**The volume per atom of Zn2CdHgS4 (Cm) as a function of biaxial strain in the (010) plane: work so far**

We want to find the biaxial strain in the (010) plane at which the volume per atom of Zn2CdHgS4 (Cm) comes to 21.651 Å³, to within 0.040 Å³, using Stillinger-Weber calculations in LAMMPS. We can run the calculation at -3.6, -2.4, -1.2 and 0 %, but not at settings between these values.

The first run, at −1.2 %, gives 21.945 Å³.

Our current value was too high. Physics helps here: stretching a crystal usually gives it more volume. That fixes the side of the next setting, −2.4 %, and the run there gave 21.664 Å³. This result is inside the tolerance, so the search is complete.